### Which of the films that contain aluminium comes closest to the wanted band gap

Candidates from a set of 14 films that contain aluminium are calculated in turn, with PBE in the unnamed plane-wave code, until one has a band gap within 0.070 eV of 1.694 eV.

For each candidate, the mean nearest-neighbour distance is already available from previous calculations.

| candidate | crystal structure | film | mean nearest-neighbour distance (Å) |
|---|---|---|---|
| AlGaPN(11-20) | R3m | 8.7 Å | 1.9540 |
| GaAlP2(11-20) | P3m1 | 9.7 Å | 2.3518 |
| Al6CoNi3Ru2(010) | Cmmm | 12.5 Å | 2.4773 |
| AlTlAsP(010) | Pm | 14.6 Å | 2.4650 |
| MnAlNiSi(110) | F-43m | 4.0 Å | 2.4226 |
| Al2BiAs(11-20) | P3m1 | 8.6 Å | 2.5352 |
| Al2Cu(100) | I4/mcm | 15.2 Å | 2.5122 |
| Al2Co(001) | I4/mmm | 8.3 Å | 2.5028 |
| Al5InN6(10-10) | P31m | 4.8 Å | 1.8517 |
| Al3AsN2(100) | Imm2 | 9.9 Å | 1.9706 |
| AlGaIn2P4(11-20) | P3m1 | 4.0 Å | 2.3868 |
| Ca3Al2GaSb(100) | Imm2 | 8.6 Å | 2.8487 |
| Al2Ga2AsP3(010) | Cm | 5.9 Å | 2.3737 |
| AlGa4P5(100) | Imm2 | 7.8 Å | 2.3548 |

Previous results for films that contain aluminium relate the two properties. Those with a larger mean nearest-neighbour distance mostly have a smaller band gap, and this directs the choice. AlTlAsP(010) is calculated first and gives a band gap of 0.711 eV. A value below the target calls for a smaller mean nearest-neighbour distance. The choice is Al3AsN2(100), whose mean nearest-neighbour distance is 1.9706 Å, and its result is 1.353 eV. The result falls short of the target. The next candidate should have a smaller mean nearest-neighbour distance, and Al5InN6(10-10), at 1.8517 Å, is chosen. It yields 1.665 eV. This is the crystal sought. The search ends after three runs.